The task is to find the pressure at which InCuH2O2 (P-4m2) has a volume per atom of 10.3 Å³, within 0.1 Å³. The runs use PBE+D3(BJ) in GPAW. Only the following settings are available: 0, 2, 4, 6 and 8 GPa.

The first run is at 0 GPa. It gives 10.9 Å³.

Because pressure lowers the volume per atom and the current value is too high, the next setting to try is 4 GPa. This yields 10.3 Å³.

The tolerance is met. The search stops here.